At which pressure does the change in volume per atom of BN (zinc blende) come to −1.47 %, within 0.07 %? I used PBEsol calculations in Quantum ESPRESSO to find out. Calculations are possible at 2, 4, 6 and 8 GPa only, and at no other setting.

My first run was at 8 GPa, and the result is −1.98 %. At the extreme setting used first, the result was too low. I therefore turned to the remaining side and ran 4 GPa, which gives −1.01 %. A straight line through the last two runs reaches the target at about 5.9 GPa. The nearest setting available is 6 GPa, which gives −1.50 %. That result lies close enough to the target of −1.47 %, and the search stops after three runs.